### Searching crystals of space group P3m1 for a given Young's modulus

Target: a Young's modulus of 33.14 GPa, with a tolerance of 3.00 GPa, from a pool of 13 crystals of space group P3m1. We calculate candidates one by one with PBE in VASP. We already have the mean nearest-neighbour distance for all candidates from earlier calculations. Here they are.

```
candidate	mean nearest-neighbour distance (Å)
AlGa2N3	1.94
ZnHgSe2	2.57
Nb2CO	2.02
MgHgS2	2.51
YAl2InN4	1.98
SnPb2SeS2	2.98
InCuTe2	2.68
Si4GeSn	2.42
MgHgO2	2.05
Mg4Te3Se	2.73
Zn2Hg2SeS3	2.45
Mg2SeS	2.50
MgHgSe2	2.64
```

Among crystals of space group P3m1, a larger mean nearest-neighbour distance has mostly gone with a lower Young's modulus in earlier results. That guides which candidate we try.

First up is AlGa2N3, which gives 269.84 GPa.

Since that is too high, we choose Mg4Te3Se, with a larger mean nearest-neighbour distance of 2.73 Å, and obtain 34.08 GPa.

This is the crystal we were after, found after two runs.